## A screen of crystals that contain iridium for a chosen volume per atom

The search covers 11 crystals that contain iridium. Target: a volume per atom of 20.72 Å³, within 0.30 Å³. Each run is one PBE+U calculation in VASP for one candidate. For every candidate, we already know the mean atomic mass:

```
candidate    structure  mean atomic mass (u)
GdErIr2Ge4        Immm                 124.9
Sr2CrIrO6       P4/mmm                  51.5
EuIr2B2           Fddd                 111.6
EuIrAs           P2_13                 139.7
Sr4MnIrO8       P4/mmm                  51.8
Ba6Mn5IrO18       P3m1                  52.6
PrGdAl4Ir2        Immm                  98.8
Gd4Ir3Ge8         Pmm2                 119.1
GdIrGe            Pnma                 140.7
BaCo3Ir4O12       Im-3                  63.7
EuTmIr2Ge4        Immm                 124.5
```

We use a trend from earlier results. In crystals that contain iridium, the volume per atom is mostly larger when the mean atomic mass is higher.

We start with EuIrAs. The result is 23.41 Å³.

The result is above the target. Next: a crystal with a lower mean atomic mass, namely Gd4Ir3Ge8 (119.1 u). Result: 20.52 Å³.

This is the crystal we wanted. It took two runs.